Which of 11 point defects in crystals that contain sulfur has a change in volume per atom of -1.06 %, within 0.10 %? The change in volume per atom is calculated with r2SCAN+D3(BJ) in VASP, one candidate at a time. For each candidate, the distance to the site's neighbours from earlier calculations is as follows.

```
candidate  crystal structure                      defect  mean distance to neighbours (Å)
W2TeSe2S                P3m1   P-doped, cell of 24 atoms                           2.4061
W2TeSeS2                P3m1  Nb-doped, cell of 24 atoms                           2.5889
Ga4Se3S                   Pm  Br-doped, cell of 32 atoms                           2.6367
NbWSe3S                 P3m1   V-doped, cell of 24 atoms                           2.4960
W2Mo2Se7S                 Pm   P-doped, cell of 24 atoms                           2.3899
ZrS2               CdI2 type   P-doped, cell of 27 atoms                           2.5834
Hf2TaSnS8               P3m1  La-doped, cell of 48 atoms                           2.7404
Mo2TeS3                 P3m1  Re-doped, cell of 24 atoms                           2.3936
NbW2MoS8                  Cm                     12.5% P                           2.4045
HfNbS4                 P-3m1                      25% Bi                           3.0188
TiMoSe2S2               P3m1  Sb-doped, cell of 24 atoms                           2.9499
```

Guide for point defects in crystals that contain sulfur, from earlier results: a larger distance to the site's neighbours mostly comes with a larger change in volume per atom.

1. The search starts with Nb-doped W2TeSeS2, which gives 0.72 %.
2. That is too high, so a crystal with a smaller distance to the site's neighbours is next: V-doped NbWSe3S, at 2.4960 Å. It gives -0.01 %.
3. Above the target. A smaller distance to the site's neighbours is tried with P-doped W2TeSe2S (2.4061 Å), which gives -1.10 %.

That matches the target of -1.06 %, so this is the crystal sought. The search ends after three runs.